**Finding the biaxial strain in the (0001) plane that gives ScGaN2 (R-3m) the wanted mean nearest-neighbour distance**

At which biaxial strain in the (0001) plane does ScGaN2 (R-3m) have a mean nearest-neighbour distance of 2.1999 Å? We accept a deviation of 0.0010 Å. The calculations use PBE in CP2K. Only the settings -0.5, 0, +0.5 and +1 % can be used for the runs.

The search starts at +0.5 %, with a result of 2.1974 Å. With +1 % we get 2.2037 Å. We chose this setting because the last value was too low and stretching a crystal usually moves its atoms apart. The search ends without a match. The results for +0.5 % and +1 % enclose 2.1999 Å, but both miss the tolerance. We report +0.5 %, which gives 2.1974 Å. A straight line between the two points gives roughly +0.70 %.